The band gap of Sr2TiSnO6 (P4/m) is to reach 2.52 eV, within 0.01 eV, by choice of the biaxial strain in the (110) plane. Runs use PBE in VASP 6.6.1. Runs are possible only at the following settings: -2.25, -1.5, -0.75 and 0 %.

At 0 % the result is 2.36 eV. Run one, at the limit of the range, gave too low a value, which leaves the settings on one side. Of these, -1.5 % is next and yields 2.52 eV. The result is within the tolerance, and the search stops.